## Selecting from crystals that contain aluminium by shear modulus

The aim is to find, among 10 crystals that contain aluminium, a crystal whose shear modulus is 57.8 GPa to within 3.0 GPa. The shear modulus was computed with LDA in GPAW 26.7.0, one candidate at a time.

Earlier calculations give the formation energy of every candidate. These values are collected in the table below.

| candidate | structure | formation energy (eV/atom) |
|---|---|---|
| TiAlAu | half-Heusler | −0.51 |
| GaAlAs2 | P3m1 | −0.38 |
| Al2Pt | antifluorite | −0.89 |
| HfAlNi2 | Heusler | −0.67 |
| Al2InAs2P | I-4m2 | −0.41 |
| Al2BiAs | P3m1 | −0.13 |
| AlB3P4 | P-43m | −0.23 |
| Al4As3P | P-43m | −0.50 |
| AlGaSbP | Pmm2 | −0.26 |
| ScAlInN3 | P3m1 | −1.19 |

The choice is guided by earlier results for crystals that contain aluminium: those with a higher formation energy mostly have a lower shear modulus.

1. For the first candidate, ScAlInN3, the calculation yields a shear modulus of 136.3 GPa.
2. The value lies above the target. A crystal with a higher formation energy is therefore next: GaAlAs2, whose formation energy is −0.38 eV/atom. It gives 41.5 GPa.
3. A linear estimate from the last two results places the target near a formation energy of −0.52 eV/atom. The closest remaining candidate is TiAlAu, at −0.51 eV/atom, which gives 61.6 GPa.
4. From the last two results, a straight line suggests a formation energy of about −0.49 eV/atom. The nearest candidate still available is Al4As3P, with −0.50 eV/atom, and its result is 42.7 GPa.

Taken together, the results so far and the rule that guided the search place the wanted crystal at a formation energy between −0.51 eV/atom and −0.50 eV/atom. None of the candidates not yet computed falls within this interval, so the search ends here. The closest result was obtained for TiAlAu, at 61.6 GPa.